Target: a maximum zone-centre phonon frequency without LO shift of 289.4 cm⁻¹, within 6.0 cm⁻¹, among 13 crystals of space group P3m1 that contain sulfur. Candidates are computed in turn with PET-MAD-S 1.6 in UPET.

Each candidate's volume per atom, taken from earlier calculations:

```
candidate   volume per atom (Å³)
Hg6Se5S                   29.187
MgZnS2                    21.150
Mg4TeSeS2                 26.062
Cd3TeSeS                  29.603
Zn6TeSe3S2                22.600
Zn4TeS3                   21.711
Ca2Zn2SeS3                26.020
Zn3TeSeS                  23.501
CdHg3S4                   25.949
Ga2CS                     16.018
Hg6SeS5                   26.728
Hg3TeSeS                  30.376
HgPb2Te2S                 39.362
```

The choice is guided by earlier results for crystals of space group P3m1 that contain sulfur: a larger volume per atom has mostly come with a lower maximum zone-centre phonon frequency without LO shift.

1. First candidate: Zn6TeSe3S2, with a maximum zone-centre phonon frequency without LO shift of 325.2 cm⁻¹.
2. To come down, the next choice is Zn3TeSeS, whose volume per atom of 23.501 Å³ is larger. It gives 308.4 cm⁻¹.
3. The result is too high. Next comes CdHg3S4, whose volume per atom is larger (25.949 Å³). It gives 285.6 cm⁻¹.

The result meets the target of 289.4 cm⁻¹, which ends the search with this crystal.